To identify which of 11 films with (010) faces has an electron affinity of 1.6 eV within 0.1 eV, we compute the electron affinity of individual candidates sequentially with r2SCAN in GPAW. The band gap of each candidate, known from earlier calculations, is listed below.

```
candidate        crystal structure             film  band gap (eV)
Si5Sn(010)                    Imm2  5.9 Å, H-capped          1.341
CaH2(010)                     Pnma            3.5 Å          4.088
BaSe2(010)                    C2/c            9.6 Å          1.183
Zr2HfTiO8(010)                Cmmm            6.8 Å          3.878
GeSnN2(010)                   Ima2           11.5 Å          0.802
MgZn2Se3(010)                 Imm2            6.1 Å          2.702
GaIn2Sb2As(010)               Imm2           13.3 Å          0.266
Sr2PdO3(010)                  Immm            7.9 Å          0.398
TaNbAsP(010)                    Pc            9.6 Å          0.000
Al2PN(010)                      Cm           10.4 Å          2.893
In3AsP2(010)                  Imm2           18.9 Å          0.999
```

Earlier results for films with (010) faces show that those with a larger band gap mostly have a smaller electron affinity. This tendency guides the choice of candidates.

The first candidate is GaIn2Sb2As(010), with a calculated electron affinity of 4.4 eV.

The value lies above the target. The next candidate, CaH2(010), has a larger band gap of 4.088 eV and gives 1.6 eV.

This crystal is therefore the one sought, and the search ends after two runs.